Calculations with PBE in VASP are used to establish the biaxial strain in the (001) plane that gives Si3GeSnPbN8 (Pm) a band gap of 1.10 eV, to within 0.01 eV. Runs are limited to the following settings: -2, -1, 0, +1 and +2 %.

A first calculation is made at 0 %, with the result 1.08 eV. Too low a value is obtained, and with one run alone the direction cannot be judged. A second run at +1 % gives 1.10 eV. Agreement with the target within the tolerance is reached, and the search is closed, two runs having been made.